# Tuning the density of GaP (zinc blende) by biaxial strain in the (111) plane

Looking for the biaxial strain in the (111) plane that gives GaP (zinc blende) a density of 4.013 g/cm³ (within 0.008 g/cm³). Using PET-OMat-S in UPET. We can compute at -0.8, 0, +0.8 and +1.6 % and at no other settings.

Started at +1.6 %. Result: 3.907 g/cm³. The result is too low. From physics, stretching a crystal usually lowers its density. So the search goes to 0 %. It gives 4.008 g/cm³. This meets the target of 4.013 g/cm³. Done after two runs.